Among 11 crystals that contain cadmium, a crystal is sought whose band gap equals 1.3 eV, within 0.1 eV. Each candidate is calculated in turn with HSE06 in the unnamed code. Before these calculations, all structures had been relaxed using LDA.

The mean atomic mass is already known for every candidate and is listed below.

| candidate | structure | mean atomic mass (u) |
|---|---|---|
| ScInCdO4 | R3m | 48.03 |
| CdSn5Se6 | Cmm2 | 98.32 |
| YInCdO4 | R3m | 54.30 |
| CdPt2Se3 | P-3m1 | 123.25 |
| V2Cd2O7 | C2/m | 39.88 |
| CdNiO2 | P3m1 | 50.78 |
| CdNiS2 | Fd-3m | 58.81 |
| AlInCdO4 | R3m | 45.46 |
| MgZn3Cd2Se6 | P31m | 76.59 |
| MnCd2NiO4 | P3m1 | 50.31 |
| ZnCdTeSe | R3m | 96.09 |

Previous results show a trend within crystals that contain cadmium: a higher mean atomic mass mostly goes with a smaller band gap. The search uses this to choose. The search starts with YInCdO4, whose band gap is found to be 2.5 eV. Since the result exceeds the target, the next candidate is ZnCdTeSe, with a higher mean atomic mass of 96.09 u. Its result is 0.9 eV. According to a linear estimate from the last two results, the target corresponds to a mean atomic mass of about 85.64 u. The nearest remaining candidate is MgZn3Cd2Se6, at 76.59 u, which yields 2.3 eV. The search ended without a match. Based on the results gathered and the rule that guided the search, the wanted crystal was expected to have a mean atomic mass between 76.59 u and 96.09 u, yet none of the untried candidates fell within that range. The closest result was that of ZnCdTeSe, at 0.9 eV.